### TiW (CsCl type): strain along [111] under uniaxial stress needed for a given uniaxial stress

Goal: find the strain along [111] under uniaxial stress at which the uniaxial stress of TiW (CsCl type) reaches -5.771 GPa, within 0.900 GPa. Calculated with EAM in LAMMPS. The available settings are -2.4, -1.2, +1.2 and +2.4 %. Nothing in between can be run.

First calculation at +2.4 % gives 6.936 GPa.

So far the value is too high. We know that more stretching needs more tensile stress. That points to -1.2 %, which gives -4.059 GPa.

Still short of target. Pushed on to -2.4 %. Result is -8.594 GPa.

None of the settings gives a result within the tolerance. The target, -5.771 GPa, lies between the results of the neighbours -2.4 % and -1.2 %. -1.2 % is nearest, with -4.059 GPa. A straight line between them gives about -1.7 % at the target.